The question here is at which biaxial strain in the (0001) plane the minimum direct gap of GaInSe2 (P3m1) reaches 0.30 eV, within 0.02 eV. We answer it with PBEsol+D3(BJ) calculations in VASP. The structures used here were relaxed beforehand with r2SCAN+D3(BJ). The set of settings that can be run is fixed to -0.75, 0, +0.75 and +1.5 %.

Our first setting is 0 %, which gives 0.43 eV. We are above the target, but one run does not give us a slope. At +0.75 %, the next run gives 0.29 eV.

Since the value is within the tolerance, the workflow stops at this point. Exactly 0.30 eV would correspond to about +0.696 %, going by interpolation between the runs.